Finding the biaxial strain in the (001) plane that gives Cr2AgTe4 (spinel) a chosen in-plane stress

In this example we want to find the biaxial strain in the (001) plane at which the in-plane stress of Cr2AgTe4 (spinel) comes to −0.65 GPa, within 0.06 GPa. We answer this with calculations using PET-OMat-S in UPET. Only -1, -0.5, +0.5 and +1 % are available as settings for the runs, and any answer must be chosen from among them.

At +0.5 %, the starting point of the search, the result is 0.23 GPa.

Since the result so far is too high and since more stretching needs more tensile stress, the sensible next step is −0.5 %. Running it gives −0.34 GPa.

Using a straight line through the last two points, we estimate that the target lies at about −1.04 %. The run at −1 %, the nearest available setting, yields −0.62 GPa.

That result is close enough to the target, −0.65 GPa, and the search ends after three runs.